## Finding a crystal with a given formation energy among crystals of space group P3m1

We search 9 crystals of space group P3m1 for one with a formation energy of -0.38 eV/atom, within 0.02 eV/atom, computing candidates one by one with PBE+D3(BJ) in VASP. Each candidate's mean atomic mass is known beforehand and given below.

```
candidate	mean atomic mass (u)
GeSn3SeS7	61
YAlO3	33
CuSbI2Cl2	85
Nb2Te3Se	108
TaSnTeS3	87
Bi5SbTe6	161
InCuBi2Se5	110
NbBiSe2S2	87
CdZnS2	60
```

For crystals of space group P3m1, earlier results mostly pair a higher mean atomic mass with a higher formation energy. Candidates are picked with this in mind.

The first candidate is GeSn3SeS7, with a formation energy of -0.44 eV/atom.

The value lies below the target. Next is CuSbI2Cl2, whose mean atomic mass of 85 u is higher, and it gives -0.38 eV/atom.

The search is therefore over: this crystal meets -0.38 eV/atom.